Suppose we want a crystal with a formation energy of −2.40 eV/atom, give or take 0.08 eV/atom, among 10 crystals of three elements. We calculate the formation energy of the candidates one by one with PBEsol, using VASP.

The table below lists the mean nearest-neighbour distance for each candidate, taken from earlier calculations.

| candidate | structure | mean nearest-neighbour distance (Å) |
|---|---|---|
| ZrHfSe4 | Pmmn | 2.660 |
| Ta3WO8 | C2/m | 2.001 |
| AlAgS2 | P6_3/mmc | 2.346 |
| V3WO8 | Cmmm | 1.924 |
| AlInP2 | Ima2 | 2.410 |
| Ge2SnSe3 | Cm | 2.681 |
| Pd2SiGe | P2_1 | 2.480 |
| TiCo6Si6 | P6/mmm | 2.340 |
| InCuAg | I4mm | 2.729 |
| TiGeO3 | R-3 | 1.916 |

For crystals of three elements, earlier results show that the mean nearest-neighbour distance and the formation energy mostly rise together, so that a larger mean nearest-neighbour distance goes with a higher formation energy. We used this trend to pick the next candidate. First we calculate Pd2SiGe, which gives −0.43 eV/atom. That lies above the target, so we move to TiGeO3, which has a smaller mean nearest-neighbour distance of 1.916 Å. The calculation gives −2.37 eV/atom. That matches the target of −2.40 eV/atom, and so this crystal is the one sought. The search took two runs in total.